At which biaxial strain in the (001) plane does the minimum direct gap of Pb3SeS2 (I4/mmm) reach 0.79 eV? A deviation of 0.01 eV is allowed. The runs use HSE06@PBE in GPAW. The geometries were not relaxed in this step. They had been relaxed with PBE before. The settings at which a calculation may be performed are restricted to 0, +0.8, +1.6 and +2.4 %.

At 0 %, the first run yields 0.75 eV.

The first value was too low. It came from a setting at the end of the range. Every other setting lies on the same side. We try +1.6 % and get 0.86 eV.

A linear estimate puts the target near +0.58 %. The nearest setting available is +0.8 %. There the result is 0.81 eV.

No setting meets the target of 0.79 eV. The target lies between the results for 0 % and +0.8 %. These two settings are neighbours. Neither result is within the tolerance. The closest is +0.8 %, at 0.81 eV. A straight line between the two results reaches 0.79 eV at about +0.53 %.